Finding, among crystals that contain selenium, a crystal that meets a required Debye temperature

Among 14 crystals that contain selenium, we look for one whose Debye temperature comes to 163 K within 4 K, calculating the Debye temperature with PET-OMAD-S in UPET 0.3.1 for one candidate after another. Earlier calculations provide the volume per atom for every candidate, as collected below.

<table>
<tr><th>candidate</th><th>volume per atom (Å³)</th></tr>
<tr><td>Zn2Hg2Te3Se (R3m)</td><td>29.8</td></tr>
<tr><td>BeCd2Se3 (P3m1)</td><td>24.2</td></tr>
<tr><td>CaMoSe4 (I4_1/a)</td><td>26.3</td></tr>
<tr><td>Pd4Te5Se3 (R3)</td><td>22.1</td></tr>
<tr><td>Cd2SeS (R3m)</td><td>26.4</td></tr>
<tr><td>Mg3Cd5Hg2Se8S2 (Pm)</td><td>26.9</td></tr>
<tr><td>La4SeSO4 (C2/m)</td><td>20.0</td></tr>
<tr><td>BeHg3SeS3 (R3m)</td><td>23.1</td></tr>
<tr><td>BiSe3 (P4/mmm)</td><td>24.9</td></tr>
<tr><td>InSe (Pnnm)</td><td>25.6</td></tr>
<tr><td>Pb3SeS2 (Immm)</td><td>26.6</td></tr>
<tr><td>SbAs3Te5Se (Cm)</td><td>27.2</td></tr>
<tr><td>ZnCu2SiSe4 (I-42m)</td><td>20.7</td></tr>
<tr><td>GeSe (rock salt)</td><td>21.5</td></tr>
</table>

Earlier results for crystals that contain selenium show that those with a larger volume per atom mostly have a lower Debye temperature. This guides the choice among the candidates. The search starts with InSe, and the result is 187 K. The value is above the target, and the next candidate is therefore SbAs3Te5Se, whose volume per atom of 27.2 Å³ is larger. Its result is 190 K. With SbAs3Te5Se the result moves away from the target rather than towards it. The volume per atom is thus not all that matters, though it still guides the further search. Being too high, this points towards a larger volume per atom. The candidate Zn2Hg2Te3Se, with a volume per atom of 29.8 Å³, gives 165 K. That agrees with 163 K within the tolerance, so this crystal is the one we were looking for.